# Searching among crystals of space group R-3m for a wanted band gap

Our goal is a band gap of 2.2 eV, within 0.1 eV, and the candidates are 8 crystals of space group R-3m. Each is calculated separately with WC using GPAW. It should be kept in mind that the geometries come from a prior relaxation with HSE06.

We already have the mean atomic mass for all candidates, and it is listed below.

```
candidate  mean atomic mass (u)
Pb2SeS                    131.4
CsIBr2                    104.9
LuSiO                      73.0
Pb2TeS                    143.5
GaCuO2                     41.3
YCuO2                      46.1
CuScO2                     35.1
SrZrN2                     51.7
```

The choice of candidates is guided by what earlier results show for crystals of space group R-3m, namely that those with a higher mean atomic mass mostly have a smaller band gap. We start with SrZrN2, for which the calculation gives 0.2 eV. Since the value lies below the target, we turn to a crystal with a lower mean atomic mass, namely CuScO2 with 35.1 u, and obtain 2.2 eV. This is within the tolerance around the target of 2.2 eV, so the crystal sought has been found.